This search goes through 12 crystals that contain cadmium to find one with a volume per atom of 23.7 Å³ within 0.5 Å³. Candidates are calculated one by one using PET-OMAD-S in UPET.

We already know the mean atomic mass of all candidates. Here it is:

```
candidate      structure  mean atomic mass (u)
Cd2Sn2As3P            C2                  89.7
Zn5CdO6             Pmm2                  44.6
CdCu2SnSe4         I-42m                  84.3
Mg2CdPCl3         P4/mmm                  42.6
Sc2ZnCd          Heusler                  66.9
Cd2SeS            P4/mmm                  84.0
Cd2HgTe2S           Imm2                 118.8
Cd3Cu3P4           P-43m                  65.2
Cd2Cu4Sn2Te7S         Cm                 102.6
Zn2CdHgP2BrCl         Cm                  77.6
ZnCd2SeS2          I-4m2                  72.2
CdHg3Te2Se2           Pm                 140.9
```

For crystals that contain cadmium, earlier results suggest that the mean atomic mass and the volume per atom rise together: a higher mean atomic mass mostly means a larger volume per atom. The choice of candidate follows this rule.

We start with Cd2Sn2As3P, which gives 27.2 Å³. Since the result is too high, the next candidate should have a lower mean atomic mass. We take ZnCd2SeS2 (72.2 u) and get 23.8 Å³. Its value is close enough to 23.7 Å³, which makes it the crystal we wanted. The search took two runs.